Calculations with SevenNet-0 in SevenNet are carried out at several values of the pressure until the density of Co2PI (P-6m2) lies within 0.050 g/cm³ of 7.857 g/cm³. Calculations are available at the following settings only: 0, 5, 10 and 15 GPa.

A first run at 0 GPa gives 6.791 g/cm³. It is known that pressure raises the density. With the current value too low, the appropriate next setting is therefore 5 GPa, giving 7.119 g/cm³. A straight line through the last two runs reaches the target at about 16.3 GPa. The nearest available setting, 15 GPa, gives 7.846 g/cm³. That result lies within the tolerance, and the search is complete.

The complete sequence of runs is tabulated below.

<table>
<tr><th>pressure (GPa)</th><th>density (g/cm³)</th></tr>
<tr><td>0</td><td>6.791</td></tr>
<tr><td>5</td><td>7.119</td></tr>
<tr><td>15</td><td>7.846</td></tr>
</table>